For HfGeO3 (Amm2), where does the density hit 7.592 g/cm³, to within 0.020 g/cm³, as we vary the pressure? We find out with PET-OMAD-S in UPET 0.3.1. Keep in mind, though, that runs are possible at 0, 3, 6 and 9 GPa and nowhere in between.

We start at 0 GPa, which gives 7.282 g/cm³.

What we have so far is too low. Physics helps here: pressure raises the density. Following that, the next setting is 6 GPa, and it gives 7.602 g/cm³.

So we have hit the target of 7.592 g/cm³ within the tolerance, and it took two runs in total.

For exactly 7.592 g/cm³, interpolation between the runs gives about 5.81 GPa.